There are 11 point defects in crystals that contain selenium to choose from. We want one with a change in volume per atom of 1.51 %, give or take 0.10 %. We calculate one candidate at a time with PET-OMat-S+D3(BJ) in UPET. Below is the distance to the site's neighbours of each candidate. These numbers are from earlier calculations.

```json
[
  {"candidate": "MgAl2Se2S2", "crystal structure": "R-3m", "defect": "P-doped, −2.4% biaxial strain in the (0001) plane, cell of 28 atoms", "mean distance to neighbours (Å)": 2.32},
  {"candidate": "GaSe", "crystal structure": "P6_3/mmc", "defect": "Sb-doped, cell of 32 atoms", "mean distance to neighbours (Å)": 2.60},
  {"candidate": "WMoSe4", "crystal structure": "P-6m2", "defect": "Bi-doped, +2.4% biaxial strain in the (0001) plane, cell of 24 atoms", "mean distance to neighbours (Å)": 2.80},
  {"candidate": "Ga3InTeSe3", "crystal structure": "P3m1", "defect": "Sb-doped, cell of 32 atoms", "mean distance to neighbours (Å)": 2.63},
  {"candidate": "BiSbSe2Br2", "crystal structure": "P2_1/m", "defect": "As-doped, cell of 24 atoms", "mean distance to neighbours (Å)": 2.72},
  {"candidate": "PtSnSe2S2", "crystal structure": "P3m1", "defect": "P-doped, cell of 36 atoms", "mean distance to neighbours (Å)": 2.36},
  {"candidate": "ZrHfTeSeS2", "crystal structure": "Pm", "defect": "Cl-doped, cell of 24 atoms", "mean distance to neighbours (Å)": 2.68},
  {"candidate": "MoTeSe", "crystal structure": "R3m", "defect": "P-doped, cell of 48 atoms", "mean distance to neighbours (Å)": 2.45},
  {"candidate": "GaIn3Se4", "crystal structure": "P3m1", "defect": "16.7% Si", "mean distance to neighbours (Å)": 2.48},
  {"candidate": "CdSe", "crystal structure": "wurtzite", "defect": "25% Be", "mean distance to neighbours (Å)": 2.39},
  {"candidate": "ZrHfSe4", "crystal structure": "P-3m1", "defect": "Cl-doped, cell of 36 atoms", "mean distance to neighbours (Å)": 2.68}
]
```

Among point defects in crystals that contain selenium, a larger distance to the site's neighbours mostly goes with a larger change in volume per atom. This is known from earlier results. It guided my choice.

1. Our first candidate is Sb-doped Ga3InTeSe3, with a calculated change in volume per atom of 0.46 %.
2. The value is too low, so the next crystal needs a larger distance to the site's neighbours. We try Cl-doped ZrHfTeSeS2 (2.68 Å) and get -0.20 %.
3. Cl-doped ZrHfTeSeS2 did not behave as expected. Its result is further from the target. This shows that distance to the site's neighbours is not the only factor. We keep searching. Since the result is too low, we look for a larger distance to the site's neighbours. Bi-doped WMoSe4 has 2.80 Å. Its result is 1.55 %.

This result is within the tolerance, so the search is over. This is the crystal we wanted.